Finding the right mean nearest-neighbour distance among crystals of space group C2 that contain phosphorus

Task: among 13 crystals of space group C2 that contain phosphorus, find one with a mean nearest-neighbour distance of 2.5451 Å to within 0.0100 Å. Candidates are calculated one after another with PBEsol in VASP. The mean atomic mass of each candidate is already known:

<table>
<tr><th>candidate</th><th>mean atomic mass (u)</th></tr>
<tr><td>Ga2In8As8PN</td><td>85</td></tr>
<tr><td>Al3Ga6In2SbP12</td><td>51</td></tr>
<tr><td>Nb3AsP2</td><td>69</td></tr>
<tr><td>Ni3Sb2PBr</td><td>76</td></tr>
<tr><td>AlGa2As2P</td><td>58</td></tr>
<tr><td>MgBe3Ge4P8</td><td>37</td></tr>
<tr><td>LuSbP</td><td>109</td></tr>
<tr><td>Ga3In2P5</td><td>59</td></tr>
<tr><td>VCrP8</td><td>35</td></tr>
<tr><td>Zn2Sn2SbP3</td><td>73</td></tr>
<tr><td>Cd2Sn2As3P</td><td>90</td></tr>
<tr><td>Cd2Ge2Bi3P</td><td>128</td></tr>
<tr><td>Ta3Nb3PN5</td><td>77</td></tr>
</table>

For crystals of space group C2 that contain phosphorus, past results show mean atomic mass and mean nearest-neighbour distance mostly rising together: a higher mean atomic mass, a larger mean nearest-neighbour distance. That steers the search.

First candidate: Ta3Nb3PN5, with a mean nearest-neighbour distance of 2.2035 Å. Too low, so we chose Cd2Ge2Bi3P, with a higher mean atomic mass of 128 u. It gives 2.5507 Å. That matches 2.5451 Å within the tolerance, so this is our crystal.